## Search for a target maximum zone-centre phonon frequency without LO shift among crystals of space group R3m

The question is which of 16 crystals of space group R3m has a maximum zone-centre phonon frequency without LO shift of 240.87 cm⁻¹, within 20.00 cm⁻¹. The maximum zone-centre phonon frequency without LO shift is calculated with PET-OMat-S in UPET, one candidate at a time. The candidates and their volume per atom, as known from earlier calculations, are set out below.

```
candidate,volume per atom (Å³)
Al3CoN,12.984
SiSn2Pb,33.954
Al2GaIn2As5,25.944
Ga4SbAs2P,24.558
NaYBr2Cl2,28.698
ScAlP2,23.455
Ti3CN,11.720
MgTiO3,12.100
AlGa4P5,20.866
GeSnC12,8.028
MgPtAs2,24.483
Ga4B3Sb7,24.732
Si3GeSn4,28.282
GaIn3As4,28.223
GaInSbN,22.407
Al4As2PN,19.352
```

For crystals of space group R3m, earlier calculations indicate that the maximum zone-centre phonon frequency without LO shift is mostly lower where the volume per atom is larger. The search made use of this.

A calculation for Al2GaIn2As5, the first candidate, yields 354.07 cm⁻¹. The value being too high, the search turns to NaYBr2Cl2, which has a larger volume per atom (28.698 Å³). Its calculated value is 234.87 cm⁻¹. Its result meets the target of 240.87 cm⁻¹ within the tolerance, which identifies it as the crystal sought.